Objective: a minimum direct gap of 3.897 eV ± 0.006 eV for MgZnO2 (P-6m2), reached by adjusting the biaxial strain in the (0001) plane. Method: HSE06@PBE, run in GPAW. All structures were first relaxed with PBEsol and then used as input. Runs can only be made at the following settings: -2, -1, 0, +1 and +2 %.

A first run at +2 % gives a value of 3.779 eV. Setting 0 % was chosen next. The first run, at the end of the available range, had given a value below the target, which leaves only settings on one side. The run with 0 % gives 3.845 eV.

Fitting a straight line to the last two results puts the target near -1.6 %. A run at -2 %, the nearest available setting, yields 3.900 eV. The search ends at -2 %, where the value is 3.900 eV. Three runs were needed.